Tuning the band gap of LaAlO3 (R-3c) by biaxial strain in the (0001) plane

The task is to locate the biaxial strain in the (0001) plane at which LaAlO3 (R-3c) reaches a band gap of 4.820 eV, with a tolerance of 0.030 eV. Calculations were done with HSE06 in VASP 6.6.1. Structures used here had been relaxed beforehand with r2SCAN. Runs are available only at -4.5, -3, -1.5 and 0 %.

A first calculation at −1.5 % returns 5.178 eV. Too high. With only one point the direction is unclear, so 0 % was tried next, giving 5.330 eV.

From the last two points, a linear estimate places the target at about −5.0 %. The run at −4.5 %, the closest setting, returns 4.811 eV. That is within tolerance of the target, so the search stops here.